Determination of the biaxial strain in the (10-10) plane at which Al3InP4 (R3m) attains a target density

Calculations with PET-MAD-S 1.6+D3(BJ) in UPET 0.3.1 were used to find the biaxial strain in the (10-10) plane that brings the density of Al3InP4 (R3m) to 3.02 g/cm³ within 0.01 g/cm³. The computed settings are restricted to -0.75, 0, +0.75 and +1.5 %.

The first run, at 0 %, gives 3.09 g/cm³. The result is too high. The side of the next step is fixed by the fact that stretching a crystal usually lowers its density, and the run at +0.75 % gave 3.06 g/cm³. Drawing a straight line through the last two points places the target at about +1.75 %. The run at +1.5 %, the nearest available setting, gives 3.03 g/cm³. The deviation from the target of 3.02 g/cm³ is within the tolerance, and the search ends after three runs.